PdPb2 (I4/mcm): pressure needed for a given density

At which pressure does the density of PdPb2 (I4/mcm) reach 12.733 g/cm³, within 0.010 g/cm³? PBEsol calculations in VASP 6.6.1 answer this. Calculations are available only at 0, 0.5, 1 and 1.5 GPa.

At 0 GPa, the starting point, the result is 12.578 g/cm³. So far the value is too low. It is known that pressure raises the density. Accordingly 1 GPa is tried next and yields 12.729 g/cm³. The result lies within the tolerance, and the search stops here.